Using the unnamed code with r2SCAN, runs at several values of the pressure are made until the lattice parameter c of GeBiSbTe4 (I-4m2) is within 0.0100 Å of 11.8761 Å. Runs are available only at the following settings: 0, 0.5, 1 and 2 GPa.

The first calculation is done at 0 GPa and comes out at 12.0836 Å. So far the result is too high. It is known that pressure usually shortens the lattice parameters, which points the search toward 1 GPa. That run gives 11.9777 Å.

A linear estimate from the last two runs points to about 1.96 GPa. The run is made at 2 GPa, the nearest available setting, and yields 11.8814 Å. This is close enough to 11.8761 Å, so no further runs are needed.